The goal is a minimum direct gap of 5.309 eV for Sr2ZrO4 (I4/mmm), within 0.020 eV. The setting varied is the biaxial strain in the (001) plane. Calculations use HSE06@PBE in GPAW. The crystal structures were relaxed beforehand with r2SCAN. Only the settings -4.5, -3, -1.5 and 0 % are available for runs.

Run one uses −4.5 %. It yields 5.749 eV.

With −3 %, the second run gives 5.596 eV. It is chosen because the first run, made at the end of the range, gave a value that is too high. Only one side of the range was left to search.

The last two results define a straight line. This line meets the target at about −0.2 %. The next run uses the nearest setting, 0 %, and gives 5.317 eV.

This value lies within the tolerance. The search is complete after three runs.